### How biaxial strain in the (0001) plane controls the volume per atom of ScInO3 (R3c)

We look for the biaxial strain in the (0001) plane that gives ScInO3 (R3c) a volume per atom of 12.049 Å³, to within 0.030 Å³. Each run is a PET-MAD-S 1.6 calculation in UPET 0.3.1. Each run must use one of the listed settings. These are -2.4, -1.2, 0, +1.2 and +2.4 %.

The search begins at 0 %, with a result of 12.220 Å³. We know that stretching a crystal usually gives it more volume. The current value is too high. This points to −1.2 % as the next setting. The result is 12.065 Å³. This is within the tolerance. The search ends.